I search 13 crystals that contain molybdenum for a Debye temperature of 481.23 K, within 10.00 K, calculating each candidate in turn with PBEsol in Quantum ESPRESSO 7.5. I list below the known volume per atom of the candidates, as obtained in earlier calculations.

| candidate | structure | volume per atom (Å³) |
|---|---|---|
| TiTaMo2 | Heusler | 15.8 |
| MoP | NiAs type | 14.1 |
| BaSrNiMoO6 | F-43m | 12.3 |
| NbMoN | P3m1 | 12.7 |
| TaMo | Cmmm | 16.3 |
| RuWMo2 | Heusler | 15.0 |
| Mo3Si | Pm-3n | 14.3 |
| VMo3 | Fm-3m | 14.7 |
| AgMo3 | Cu3Au type | 15.4 |
| Ta2MoN3 | P-6m2 | 10.4 |
| HfMoN | P3m1 | 13.4 |
| MoSiAs | P4/nmm | 15.1 |
| RuMoN2 | P-3m1 | 9.7 |

Earlier results for crystals that contain molybdenum show that those with a larger volume per atom mostly have a smaller value of Debye temperature. I use this to choose the next candidate.

The first candidate is TiTaMo2, with a Debye temperature of 281.95 K. Too low, so I move to a smaller volume per atom and pick BaSrNiMoO6 (12.3 Å³). The result is 495.56 K. Drawing a straight line through the last two points, I expect the target near a volume per atom of 12.5 Å³. I take NbMoN, at 12.7 Å³ the nearest one left, and get 476.23 K. This crystal meets the target, and I end the search.